Task: find the pressure at which CdO (CsCl type) has a mean nearest-neighbour distance of 2.4705 Å, give or take 0.0030 Å. Each run uses PET-OMAD-S in UPET 0.3.1. Bear in mind that the runs are limited to 0, 3, 6 and 12 GPa.

Run one, at 0 GPa, returns 2.4989 Å.

The current value is too high. It is known that pressure usually brings the atoms closer together. This points towards 6 GPa, which gives 2.4688 Å.

This meets the target of 2.4705 Å. We stop here.

An interpolation between the runs puts the exact value of 2.4705 Å at roughly 5.66 GPa.